### Search among crystals of space group Cmmm by longitudinal speed of sound

Calculations with PBEsol in VASP, done for one candidate at a time, are used to find which of 9 crystals of space group Cmmm has a longitudinal speed of sound of 7.90 km/s, within 0.10 km/s. The mean atomic mass, already known, is listed for each candidate below.

```
candidate   mean atomic mass (u)
SrZr2PbO6                  57.33
MgCoF4                     26.54
TaCo2Mo                    98.69
TiRu2                      83.34
HfSnO4                     60.20
YSc2AlN4                   32.73
HfGe2SnO8                  47.54
SrCaFe4As4                 65.08
Nb2WMo                    116.40
```

Earlier results for crystals of space group Cmmm show that those with a higher mean atomic mass mostly have a lower longitudinal speed of sound. This guides the choice of candidates. A first calculation, for TiRu2, yields a longitudinal speed of sound of 5.92 km/s. Since the result is too low, the next candidate has a lower mean atomic mass. YSc2AlN4, with 32.73 u, gives 8.91 km/s. Linear estimate from the last two results: a mean atomic mass of about 49.83 u. Nearest among those left is HfGe2SnO8 with 47.54 u. Its result is 7.10 km/s. Search outcome: the results so far and the rule guiding the search indicate that the wanted crystal should have a mean atomic mass between 32.73 u and 47.54 u. None of the untried candidates falls in that range. The closest value found was that of HfGe2SnO8, at 7.10 km/s, after three runs.